## Which strain along [11-20] under uniaxial stress gives VWMo2S8 (P3m1) the wanted density

Target: a density of 5.42 g/cm³ for VWMo2S8 (P3m1), within 0.01 g/cm³. The strain along [11-20] under uniaxial stress is varied. Runs use PBE+D3(BJ) in GPAW. Runs are available only at 0, +1, +2 and +3 %.

Starting at +1 % gives 5.49 g/cm³.

The value so far is too high. Since stretching a crystal usually lowers its density, the next setting is +2 %. It gives 5.46 g/cm³.

A straight line through the last two runs reaches the target at about +3.3 %. The nearest setting available is +3 %. It gives 5.43 g/cm³.

This meets the target of 5.42 g/cm³. No further runs.

The table below gives every run described above, in order.

\begin{tabular}{lr}
\hline
strain (\%) & density (g/cm³) \\
\hline
1 & 5.49 \\
2 & 5.46 \\
3 & 5.43 \\
\hline
\end{tabular}